Calculations with PBE in FLEUR are used to find the number of layers at which the band gap of HfS2 (CdI2 type) comes to 1.11 eV, within 0.01 eV. The crystal structures had been relaxed with PBE+D3(BJ) before these calculations. Runs are possible at 1, 2, 3 and 4 layers, and not at any setting in between.

The search starts at 4 layers, with a result of 1.05 eV. The search began at the edge of the available settings, where the result came out too low. This leaves one direction open, and the run with 2 layers gives 1.11 eV. This is within the tolerance of the target, so the search ends after two runs.